# Searching among crystals of space group P-4m2 that contain arsenic for a prescribed longitudinal speed of sound

We seek, among 13 crystals of space group P-4m2 that contain arsenic, a crystal with a longitudinal speed of sound of 3.1 km/s to within 0.1 km/s. Each candidate is calculated in turn with PET-MAD-S 1.6, using UPET 0.3.1.

For guidance we have the mean atomic mass of each candidate, which is known in advance and given in the following table.

```
candidate      mean atomic mass (u)
In2AsN                           80
AlGaIn2Sb2As2                    90
GaAlAs2                          62
InBAsP                           58
AlInAs2                          73
Ga2SbAs                          84
In2AsP                           84
GaInAs2                          84
Ga2AsP                           61
In2BiAs                         128
Al2AsP                           40
Al4As3P                          45
Ga2AsN                           57
```

Earlier results for crystals of space group P-4m2 that contain arsenic show that those with a higher mean atomic mass mostly have a lower longitudinal speed of sound. This guides the choice among the candidates. The search starts with GaInAs2, and the result is 4.3 km/s. Being too high, this points towards a higher mean atomic mass. The candidate In2BiAs, with a mean atomic mass of 128 u, gives 3.1 km/s. The value lies within the tolerance, so this is the crystal the search was meant to find.